Task: among 13 crystals of space group Cm, find one whose maximum zone-centre phonon frequency without LO shift is 693 cm⁻¹, within 20 cm⁻¹. Candidates are computed one after another. We use PET-OMAD-S+D3(BJ) in UPET. Earlier calculations give the volume per atom of each candidate. The table lists these values.

| candidate | volume per atom (Å³) |
|---|---|
| Ga6SbAsP4 | 21.1 |
| Sc2AlInN4 | 10.6 |
| YAl2In2N5 | 13.4 |
| YBi2SbS6 | 23.6 |
| ScAl4GaN6 | 11.0 |
| Al2Ga3InN6 | 11.5 |
| YSc2Al2N5 | 10.5 |
| AlGaInN3 | 12.1 |
| ScGa2In3P6 | 22.9 |
| Al4Ga2AsP5 | 20.2 |
| Al3Se2S | 22.3 |
| TaNb2VO10 | 12.9 |
| WMoTe2S2 | 19.3 |

For crystals of space group Cm, volumes per atom and maximum zone-centre phonon frequencies without LO shift mostly move in opposite directions in earlier results. So a larger volume per atom points to a lower maximum zone-centre phonon frequency without LO shift. The choice follows this rule. TaNb2VO10 is calculated first. Its maximum zone-centre phonon frequency without LO shift is 956 cm⁻¹. This is too high. So a crystal with a larger volume per atom comes next. That is Al4Ga2AsP5, with a volume per atom of 20.2 Å³. It gives 451 cm⁻¹. This is too low. So a crystal with a smaller volume per atom comes next. That is YAl2In2N5, with a volume per atom of 13.4 Å³. It gives 705 cm⁻¹. This crystal is the one we were looking for. The search ends.